This section determines the strain along [001] under uniaxial stress required for WO3 (P4/nmm) to reach a density of 6.688 g/cm³ within 0.005 g/cm³. All runs were performed in SIESTA at the PW91 level. Calculations are available only at 0, +0.75, +1.5 and +2.25 %.

At 0 %, the first calculation yielded 6.722 g/cm³.

Because stretching a crystal usually lowers its density, a result that is too high indicates on which side the next setting lies. +1.5 % was therefore run, giving 6.656 g/cm³.

Joining the last two results by a straight line puts the target at roughly +0.77 %. At +0.75 %, the nearest available setting, the result was 6.691 g/cm³.

The required value of 6.688 g/cm³ is reproduced within the tolerance. No further settings were tried.